# Searching among crystals of space group P-6m2 that contain oxygen for a given shear modulus

Our task is to find, among 9 crystals of space group P-6m2 that contain oxygen, a crystal whose shear modulus is 26 GPa, within 2 GPa. Each candidate is calculated in turn with PBE, using the unnamed code. For each candidate, the table lists the formation energy from earlier calculations.

```
candidate  formation energy (eV/atom)
ScAlIn2O6                      -2.340
ScGaIn2O6                      -2.078
Lu2ScAlO6                      -3.339
ZnIn2SiO6                      -1.626
MgZnO2                         -2.003
ZnIn2GeO6                      -1.397
Ga2InCuO4                      -1.353
ZnCdO2                         -1.071
Y2ScAlO6                       -3.375
```

To choose the next candidate, we use a trend seen in earlier results for crystals of space group P-6m2 that contain oxygen: where the formation energy is higher, the shear modulus is mostly lower. Our first candidate, MgZnO2, has a shear modulus of 51 GPa. This is too high, so we turn to a crystal with a higher formation energy: Ga2InCuO4, whose formation energy is -1.353 eV/atom. It gives 63 GPa. The result for Ga2InCuO4 moved away from the target, against the rule of thumb, so the formation energy is not all that counts. We continue the search. Since we are above the target, we choose a crystal with a higher formation energy. ZnCdO2, at -1.071 eV/atom, gives 27 GPa. This is the crystal we were looking for, and the search ends here after three runs.